Finding the strain along [0001] under uniaxial stress that gives AlCuO2 (P6_3/mmc) the volume per atom I want

Which strain along [0001] under uniaxial stress brings the volume per atom of AlCuO2 (P6_3/mmc) to 9.76 Å³, within 0.01 Å³, can be answered with PBEsol calculations in Quantum ESPRESSO, and that is what was done here. Runs are only possible at -4.5, -3, -1.5 and 0 %, so the answer has to come from one of those settings.

The search begins at 0 %, which gives 9.92 Å³. The value so far is too high, and since stretching a crystal usually gives it more volume, the next setting to try is -1.5 %, which gives 9.86 Å³.

From a straight line through the last two runs, the target should be met at around -4.0 %. The closest setting is -4.5 %, and it gives 9.76 Å³. The result is within the tolerance, which ends the search after three runs.